# Identifying a crystal with a specified effective hole mass among crystals that contain magnesium

A search was undertaken among 13 crystals that contain magnesium for an effective hole mass of 0.41 mₑ, within 0.03 mₑ. Candidates are treated individually, with LDA in SIESTA.

Earlier calculations provide the minimum direct gap for every candidate, as set out in the following table.

| candidate | structure | minimum direct gap (eV) |
|---|---|---|
| MgAlInO4 | R3m | 2.92 |
| MgZn2CdS4 | P3m1 | 1.80 |
| MgZn3Cd4O8 | Pm | 0.33 |
| MgZn3Cd3Se7 | R3m | 0.88 |
| MgHgTeSe | R3m | 0.34 |
| Mg2Cd2TeSe3 | P3m1 | 0.96 |
| Mg2ZnCdS4 | Cm | 2.22 |
| MgTe | wurtzite | 2.49 |
| MgZn3O4 | Cc | 1.53 |
| Mg4Te2SeS | P3m1 | 1.68 |
| MgScS2I | I-4m2 | 1.99 |
| Mg5TeSe4 | I-4m2 | 2.11 |
| MgCdHgSe3 | P3m1 | 0.31 |

Earlier results for crystals that contain magnesium show that those with a larger minimum direct gap mostly have a larger effective hole mass, and this guides the choice of candidates. The first candidate is MgAlInO4, whose effective hole mass comes out as 2.53 mₑ. Since the value exceeds the target, the next candidate was chosen with a smaller minimum direct gap. This is MgCdHgSe3, at 0.31 eV, and the result was 0.10 mₑ. A straight line through the last two results places the target at a minimum direct gap of about 0.64 eV. Of the remaining candidates, MgZn3Cd3Se7 comes nearest, at 0.88 eV, and it gave 0.24 mₑ. From a linear estimate through the last two points, a minimum direct gap of about 1.57 eV is expected to meet the target. MgZn3O4, with 1.53 eV, lies closest, and it gave 0.72 mₑ. A linear estimate from the last two results suggests a minimum direct gap of roughly 1.11 eV. The closest remaining candidate is Mg2Cd2TeSe3, with 0.96 eV, whose calculation yielded 0.39 mₑ. This crystal meets the requirement, and the search is accordingly closed.